**Determination of the biaxial strain in the (001) plane at which ZnCdTeSe (Pmm2) attains a specified mean nearest-neighbour distance**

The aim is a mean nearest-neighbour distance of 2.5180 Å (tolerance 0.0010 Å) for ZnCdTeSe (Pmm2), to be reached by adjusting the biaxial strain in the (001) plane. All runs are carried out with GPAW at the LDA level. Only the settings -2, -1, 0, +1 and +2 % can be used for runs.

The initial run is carried out at 0 % and gives 2.5255 Å. So far the value is too high. It is known that stretching a crystal usually moves its atoms apart, and the search is therefore moved to -1 %, where 2.5183 Å results. The target of 2.5180 Å is thus reached within the tolerance, and the search ends here.